### Biaxial strain in the (001) plane as a means to set the density of Ta2NbSi6 (C222)

We determine, with SevenNet-l3i5 in SevenNet, the biaxial strain in the (001) plane at which Ta2NbSi6 (C222) attains a density of 7.60 g/cm³ to within 0.02 g/cm³. Calculations are available only at -2, -1, 0, +1 and +2 %.

The first run, at 0 %, gives 7.81 g/cm³. The current value is too high, and stretching a crystal usually lowers its density. The search therefore moves to +2 %, with 7.60 g/cm³. This is within tolerance, and the search ends.